Using revTPSS in VASP, we calculate the Fermi velocity of 13 crystals of space group P3m1 one after the other until one of them comes within 0.2 ×10⁵ m/s of 5.8 ×10⁵ m/s. All structures used here were first relaxed with PBEsol.

Each candidate's mean atomic mass is already available and is shown in the table.

```
candidate	mean atomic mass (u)
PdPtSnSb	135.49
MnPbAsP	92.01
Co2RhIr	103.25
CoNiPd	74.68
AlCoCu2	53.25
PdPtBiSb	158.06
Ni2PCl	45.95
CoNiPt	104.24
CoNiPd2	82.62
WMoC	97.27
WMoB	96.87
Si2GeC	35.20
CoAg	83.40
```

To choose among the candidates, we relied on a trend seen in earlier results for crystals of space group P3m1: a higher mean atomic mass mostly comes with a higher Fermi velocity.

We start with WMoC, which gives 6.6 ×10⁵ m/s.

The result is above the target. We therefore pick CoNiPd2, whose mean atomic mass is lower at 82.62 u, and obtain 2.9 ×10⁵ m/s.

A straight-line estimate through the latest two results gives a mean atomic mass of about 94.10 u. Of the candidates not yet calculated, MnPbAsP lies nearest, at 92.01 u, and yields 3.8 ×10⁵ m/s.

To bring the value up, we take WMoB, which has a higher mean atomic mass (96.87 u). This gives 5.8 ×10⁵ m/s.

This crystal is the one the search was after. Finding it took four runs in total.